Which of the crystals of four elements has the wanted mean nearest-neighbour distance

The task is to find which of 11 crystals of four elements has a mean nearest-neighbour distance of 2.6232 Å, give or take 0.0300 Å. Each candidate is calculated in turn with WC, using GPAW 26.7.0.

To guide the choice, the table below gives the mean atomic mass of each candidate, which is known in advance.

```
candidate	structure	mean atomic mass (u)
AlB2AsP2	I-4m2	30.91
Ni3Pd3Si2Ge	P-6	69.35
Sr2ZrTiO6	Fm-3m	41.03
AlGaSbAs	P3m1	73.35
In2AgAsSe2	I-4m2	95.06
BaSrTi2O6	Fm-3m	41.67
SrCu4PbO4	I-4m2	61.30
Mg2Cd2SeS3	Amm2	56.07
ZnCdHgTe3	Imm2	126.86
BeSnSeS	P3m1	59.69
InSiCN	P3m1	42.23
```

Earlier results for crystals of four elements show that those with a higher mean atomic mass mostly have a larger mean nearest-neighbour distance as well. This trend guides the choice among the candidates.

1. We start with BeSnSeS. Its mean nearest-neighbour distance is 2.3657 Å.
2. The last result lies below the target, which calls for a higher mean atomic mass. The candidate In2AgAsSe2, at 95.06 u, yields 2.6109 Å.

This result is within the tolerance, and so this crystal is the answer to the search.